# Ionisation energy among films that contain aluminium

The aim is to identify, among 10 films that contain aluminium, a crystal whose ionisation energy is 5.9 eV within 0.1 eV. Calculations with MS2 in VASP are performed on one candidate at a time. Structural relaxation preceded these calculations and was performed with PBEsol. Earlier calculations provide the band gap of each candidate, as listed in the following table.

```
candidate         crystal structure    film  band gap (eV)
AlIn4AsP4(11-20)                R3m   8.3 Å           1.50
MgAlGaO4(11-20)                 R3m   7.9 Å           2.75
Al2SbAs(11-20)                 P3m1  10.4 Å           1.28
Al5As4P(100)                  I-4m2   8.0 Å           1.44
AlGaInP3(11-20)                P3m1   5.9 Å           0.75
InAlSb2(11-20)                  R3m   6.7 Å           0.15
Al2GaP2N(11-20)                P3m1   7.3 Å           1.75
Sc3AlInN5(110)                 I4mm   4.5 Å           0.89
AlSb(10-10)                wurtzite  11.3 Å           1.28
Al2In3As4N(010)                 R3m   8.1 Å           0.92
```

Earlier results for films that contain aluminium show that those with a larger band gap mostly have a higher ionisation energy, and this tendency guides the choice of candidates.

Starting with AlGaInP3(11-20), the calculated ionisation energy amounts to 5.7 eV.

Because this value is below the target, the next calculation concerns Al2In3As4N(010), whose band gap is larger, at 0.92 eV. It returns 5.3 eV.

The result for Al2In3As4N(010) moved away from the target, contrary to the rule of thumb, which shows that the band gap does not determine the outcome alone. The search continues nonetheless. Since the value falls short of the target, the search turns to a crystal with a larger band gap, namely AlIn4AsP4(11-20) (1.50 eV). The result is 5.5 eV.

A straight line through the last two results places the target at a band gap of about 2.66 eV. Among the remaining candidates, MgAlGaO4(11-20) comes nearest, with 2.75 eV, and gives 5.9 eV.

This crystal thus satisfies the condition of the search, which ends here.